Target: a formation energy of -0.40 eV/atom, within 0.10 eV/atom. The candidates are 15 crystals of space group P4/mmm that contain lead. Their formation energy is calculated one by one with PBE in VASP 6.6.1. Earlier calculations give the mean nearest-neighbour distance of each candidate. The table lists them.

| candidate | mean nearest-neighbour distance (Å) |
|---|---|
| Rb2SnPbCl6 | 3.040 |
| TaPb2BiO6 | 2.243 |
| Sc2SnPbO6 | 2.198 |
| Ba2Ti3PbO9 | 2.161 |
| Ba4Ti5PbO15 | 2.171 |
| NbSnPb2S6 | 2.614 |
| CaSn2Pb | 3.425 |
| BaCa2PbO | 2.762 |
| SnPbSO2 | 2.340 |
| SnPbSe2 | 3.067 |
| Ba4Zr5PbO15 | 2.282 |
| Ba4Hf5PbO15 | 2.263 |
| Ba2CaPbO | 2.852 |
| NbRuPb2O6 | 2.146 |
| NbFePb2O6 | 2.131 |

Earlier results for crystals of space group P4/mmm that contain lead show a trend. Those with a larger mean nearest-neighbour distance mostly have a higher formation energy. This guides the choice. The rule applies only to crystals of space group P4/mmm that contain lead.

The search starts with TaPb2BiO6. The result is -1.51 eV/atom. Too low. The next pick is BaCa2PbO, whose mean nearest-neighbour distance is larger, at 2.762 Å. The result is -1.40 eV/atom. The result is below the target. So a crystal with a larger mean nearest-neighbour distance comes next: SnPbSe2, at 3.067 Å. It yields -0.51 eV/atom. The value falls short. A larger mean nearest-neighbour distance should help. CaSn2Pb has 3.425 Å and gives -0.36 eV/atom. This crystal is the one sought. The search ends.